## Selecting from crystals that contain tellurium by longitudinal speed of sound

Which of 8 crystals that contain tellurium has a longitudinal speed of sound of 3.325 km/s, within 0.030 km/s? We calculate the longitudinal speed of sound one candidate at a time with r2SCAN in VASP.

From earlier calculations we already know the mean nearest-neighbour distance of each candidate:

| candidate | structure | mean nearest-neighbour distance (Å) |
|---|---|---|
| Mg4TeSe3 | P-43m | 2.611 |
| Mg4Te3Se | P-43m | 2.679 |
| InCdAsTe | R3m | 2.686 |
| Ga2TeSe2 | I4_1md | 2.454 |
| NiTe2 | Pa-3 | 2.638 |
| MgCd2Te2Se | P3m1 | 2.708 |
| Pb4Te3Se | Pm-3m | 3.228 |
| Hg2TeSe | R3m | 2.722 |

Earlier results give us a hint for crystals that contain tellurium. Those whose mean nearest-neighbour distance is larger mostly have a longitudinal speed of sound that is lower, so we pick candidates with that in mind.

First up is InCdAsTe. Its longitudinal speed of sound is 3.636 km/s.

Since the result is above the target, we pick a crystal with a larger mean nearest-neighbour distance, namely Hg2TeSe (2.722 Å). It gives 2.823 km/s.

With the result below the target, the next choice is MgCd2Te2Se, which has a smaller mean nearest-neighbour distance of 2.708 Å. Its result is 3.533 km/s.

This search ends without a hit. The guiding rule, together with the three runs made, suggests a mean nearest-neighbour distance somewhere from 2.708 Å to 2.722 Å, yet every candidate left to try sits outside that range. The nearest value came from MgCd2Te2Se, at 3.533 km/s.